Goal: find, among 8 crystals of space group I4/mcm, a crystal whose longitudinal speed of sound is 6.4 km/s within 0.1 km/s. Calculations use HSE06 in the unnamed plane-wave code, one candidate at a time. For guidance, the table gives the known mean atomic mass of every candidate.

```
candidate	mean atomic mass (u)
AlPd3	86.56
CoGe2	68.06
Ta2Ni	140.20
Ir3Ge	162.32
CoMo2	83.61
V2Co	53.61
RuGe2	82.11
RuSn2	112.83
```

Guiding the choice: in earlier results for crystals of space group I4/mcm, those with a higher mean atomic mass mostly had a lower longitudinal speed of sound.

For CoGe2, the first candidate, the calculated longitudinal speed of sound is 5.5 km/s.

The result lies below the target, so the search moves to a lower mean atomic mass. V2Co, at 53.61 u, gives 6.5 km/s.

This is the crystal we were looking for, so the search stops here.